Finding the pressure at which Ni3PtSi3Ge (Pm) attains a chosen mean nearest-neighbour distance

At what pressure does Ni3PtSi3Ge (Pm) reach a mean nearest-neighbour distance of 2.3244 Å, within 0.0020 Å? I addressed this with a series of PBE calculations in CP2K. Calculations can be carried out only at the following settings: 0, 3, 6 and 9 GPa.

The first run, at 0 GPa, gave 2.3448 Å. The value obtained so far was too high. Since pressure usually brings the atoms closer together, I chose 3 GPa as the next setting, which gave 2.3339 Å. A linear estimate from the last two runs places the target near 5.6 GPa. I therefore ran at 6 GPa, the closest setting available, and obtained 2.3239 Å. This lies within the tolerance around the target of 2.3244 Å, so I ended the search after three runs.